## Co2RuO4 (Imma): dependence of the uniaxial stress on strain along [010] under uniaxial stress

Target: a uniaxial stress of 2.13 GPa (tolerance 0.40 GPa) for Co2RuO4 (Imma), adjusted through the strain along [010] under uniaxial stress. Method: PBE, the unnamed code. Calculations are available only at -2, -1, +1 and +2 %.

The initial calculation at -1 % yields -2.03 GPa. The value obtained so far is too low, and more stretching needs more tensile stress. The search therefore moved to +2 %, where the result is 4.01 GPa. A straight line through the last two runs reaches the target at about +1.1 %. The nearest available setting is +1 %, which gives 2.00 GPa. This is within the tolerance, and the search ends after three runs.